The question here is which of 9 crystals of three elements has a minimum direct gap of 3.4 eV, within 0.1 eV. The minimum direct gap is calculated with HSE06@PBE in GPAW, one candidate at a time. The geometries used here come from an earlier relaxation with PBE.

For each candidate, the mean atomic mass is known in advance, as listed here.

```
candidate  structure  mean atomic mass (u)
MgSnO3           R-3                    38
Rb2PdCl6       Fm-3m                    54
HfSnO4         P-4m2                    60
Lu3GaO6           Cm                    69
Ag2HBr        P4/nmm                    74
Ag3AsSe3         R3c                    91
Mg3Se2S         P3m1                    44
Zn2Ga2O5    P6_3/mmc                    39
LiNO3           R-3c                    14
```

Since earlier results for crystals of three elements show that a higher mean atomic mass mostly goes with a smaller minimum direct gap, this trend serves as a guide in the search. For Ag3AsSe3, the first candidate, the result is 2.0 eV. This is too low, so we turn to a crystal with a lower mean atomic mass: HfSnO4, with 60 u. It gives 3.4 eV. This crystal is the one we were looking for, found after two runs.